### Searching films with (111) faces for a target surface energy

Which of 10 films with (111) faces has a surface energy of 2.16 J/m², within 0.08 J/m²? We calculate the surface energy candidate by candidate with PBE in GPAW. The table below lists the mean nearest-neighbour distance of each candidate from earlier calculations.

```
candidate     crystal structure    film  mean nearest-neighbour distance (Å)
Fe3Si(111)           Cu3Au type   6.2 Å                                2.505
LiCd(111)                 Fd-3m   3.9 Å                                2.688
Al(111)                     fcc  18.7 Å                                2.858
AlCu3(111)           Cu3Au type   8.5 Å                                2.588
BaCl2(111)             fluorite   4.3 Å                                3.220
Fe(111)                     bcc   6.6 Å                                2.399
Co(111)                     fcc  10.2 Å                                2.456
SrF2(111)              fluorite  16.9 Å                                2.526
PtSn2(111)             fluorite   3.8 Å                                2.811
K2PdCl6(111)              Fm-3m  23.0 Å                                2.590
```

Among films with (111) faces, a larger mean nearest-neighbour distance has mostly gone together with a lower surface energy in earlier results, and the search makes use of this.

1. We begin with LiCd(111) and find 0.53 J/m².
2. The result lies below the target. We move to a smaller mean nearest-neighbour distance and choose Fe(111) (2.399 Å), which yields 2.75 J/m².
3. A straight line through the two latest results points to a mean nearest-neighbour distance near 2.476 Å. Of the candidates left, Co(111) (2.456 Å) fits best. It gives 2.12 J/m².

This crystal is the one the search looks for, and the search ends after three runs.